Calculations with VASP, using PBEsol, are employed to determine the biaxial strain in the (001) plane at which the volume per atom of CaLiN (Pnma) equals 13.973 Å³ to within 0.040 Å³. Calculations are, however, available only at -2, -1, 0, +1 and +2 %, so the answer must be drawn from these settings alone.

The calculation at -2 % returns 13.614 Å³. Because stretching a crystal usually gives it more volume, a value that is too low indicates which side of the range to explore. The next run, at 0 %, yields 13.961 Å³. The target of 13.973 Å³ is thereby met to within the tolerance, and the search stops here.